The aim is a volume per atom of 34.82 Å³ (tolerance 0.20 Å³) for HgTe (zinc blende), to be reached by varying the pressure. Calculations use PBE in GPAW 26.7.0. Runs can be carried out only at 0, 1, 2, 3 and 4 GPa, with no intermediate settings.

Starting from 0 GPa, the calculation gives 36.66 Å³. 2 GPa is chosen next because the value is too high and pressure lowers the volume per atom. This run gives 34.86 Å³. The result is close enough to the target of 34.82 Å³, so no further runs are needed.